Calculations with EAM, run in LAMMPS, are used to find the biaxial strain in the (001) plane at which TiW2 (Cmmm) has a volume per atom of 16.13 Å³ to within 0.03 Å³. Calculations are restricted to -1.5, -0.75, 0, +0.75 and +1.5 %, with no values in between.

The search starts at 0 %, which gives 16.43 Å³. So far the value is too high. It is known that stretching a crystal usually gives it more volume. Accordingly, −0.75 % is tried next and gives 16.27 Å³.

A linear estimate from the last two runs puts the target near −1.41 %. The closest setting available, −1.5 %, gives 16.11 Å³. That meets the target of 16.13 Å³ within the tolerance, and the search stops after three runs.